**Minimum direct gap of CsAuF4 (Immm) as a function of pressure**

Target: a minimum direct gap of 2.58 eV for CsAuF4 (Immm), within 0.04 eV. Setting varied: pressure. Method: PBEsol in the unnamed plane-wave code. Values are available at -1, 0, 0.9, 2.1, 4.5, 22.5 and 30 GPa. Other settings have no entries.

First run: at 22.5 GPa, 1.73 eV. This is too low. One run does not show which way to go, so a second run is made at 0.9 GPa. It gives 2.65 eV. Drawing a straight line through the last two results puts the target near 2.54 GPa. The closest setting we can use is 2.1 GPa. The result is 2.55 eV. The target is met within the tolerance. The search ends after three runs.